Question: which of 11 crystals that contain nitrogen reaches a refractive index of 2.0, to within 0.1? Candidates are run one after another with PBEsol in the unnamed plane-wave code.

Earlier calculations give the minimum direct gap of each candidate, listed below.

```json
[
  {"candidate": "Mg2AsN3 (Cmc2_1)", "minimum direct gap (eV)": 2.790},
  {"candidate": "YAl4N5 (C2/m)", "minimum direct gap (eV)": 2.322},
  {"candidate": "YAl2GaN4 (Pm)", "minimum direct gap (eV)": 2.659},
  {"candidate": "Y2CN2O2 (P-3m1)", "minimum direct gap (eV)": 3.923},
  {"candidate": "Si5GeN8 (R-3m)", "minimum direct gap (eV)": 2.373},
  {"candidate": "Al4CN2O (I-42m)", "minimum direct gap (eV)": 2.412},
  {"candidate": "Al5B3N8 (Pm)", "minimum direct gap (eV)": 3.792},
  {"candidate": "Si3N4 (P31c)", "minimum direct gap (eV)": 4.613},
  {"candidate": "ScInN2 (Pmn2_1)", "minimum direct gap (eV)": 1.602},
  {"candidate": "ThCN (C2/m)", "minimum direct gap (eV)": 1.950},
  {"candidate": "ZrSi4GeN8 (Pm)", "minimum direct gap (eV)": 2.642}
]
```

For crystals that contain nitrogen, earlier results point to a rule: a larger minimum direct gap usually means a lower refractive index. That guides the choice of candidates.

1. Starting with Mg2AsN3, we get 2.2.
2. That is too high, so next comes a crystal with a larger minimum direct gap: Al5B3N8, at 3.792 eV. It gives 2.2.
3. Since that is too high, we pick Si3N4, whose minimum direct gap is larger at 4.613 eV. Its result is 2.1.

That matches the target of 2.0, so the search ends here.